The aim is to find, among 8 crystals that contain beryllium, one with an effective electron mass of 0.237 mₑ to within 0.020 mₑ. Candidates are calculated one after another using PBE+D3(BJ) in GPAW. Before these calculations, all structures had been relaxed using PBEsol. Earlier calculations give the minimum direct gap of each candidate, as listed below.

```
candidate      structure  minimum direct gap (eV)
BeTe            wurtzite                    2.954
BeO             wurtzite                    7.559
Be2Cd2TeSe3         P3m1                    1.189
KBe2BO3F2            R32                    6.303
Zn6BeHgS8           P3m1                    1.280
LiBe2BO3F2           R32                    6.294
BeTe         zinc blende                    3.832
Be3CdTe4              Cm                    2.118
```

Previous results show a trend within crystals that contain beryllium: a larger minimum direct gap mostly goes with a larger effective electron mass. The search uses this to choose. As a starting point, KBe2BO3F2 is calculated, giving an effective electron mass of 0.644 mₑ. A smaller minimum direct gap is needed after this high result, and Zn6BeHgS8, at 1.280 eV, is calculated next, giving 0.220 mₑ. That crystal meets the target of 0.237 mₑ, and the search stops here.